At which share of Zn replaced by Mg does the bulk modulus of ZnSiN2 (R3m) come to 169.75 GPa, within 2.00 GPa? Calculations with PET-OMat-S+D3(BJ) in UPET are used to answer this. No runs can be made at settings other than 0, 33.3, 66.7 and 100 %.

Starting at 100 %, the result is 158.21 GPa. Starting from an extreme setting gave a value that is too low. That leaves settings on one side only, and the next run, with 66.7 %, gives 161.31 GPa. The previous step did not go far enough, so 33.3 % is tried next, with the result 166.84 GPa. Continuing in the same direction, the next run is at 0 % and yields 174.43 GPa. The results for 0 % and 33.3 % enclose 169.75 GPa, yet both fall outside the tolerance, and these two settings are neighbours. The best available result is therefore 166.84 GPa, from 33.3 %. On a straight line between the two, the target is reached at about 21 %.